# Tuning the mean nearest-neighbour distance of Ag3Ir3W4Mo2 (Pm) by biaxial strain in the (001) plane

Question: at which biaxial strain in the (001) plane does the mean nearest-neighbour distance of Ag3Ir3W4Mo2 (Pm) reach 2.6921 Å, within 0.0010 Å? Calculations with PET-OMAD-S in UPET 0.3.1 answer it. The calculations can be done at -3, -2, -1 and 0 % and at no other setting.

Start at -1 %. Result: 2.6963 Å. Because stretching a crystal usually moves its atoms apart and the current value is too high, the next setting to try is -3 %. This yields 2.6789 Å. The target lies between the results at -3 % and -1 %. The next run is at -2 %, between them. It gives 2.6925 Å. The result is close enough to the target 2.6921 Å. No further run is needed. For exactly 2.6921 Å, interpolation gives about -2.03 %.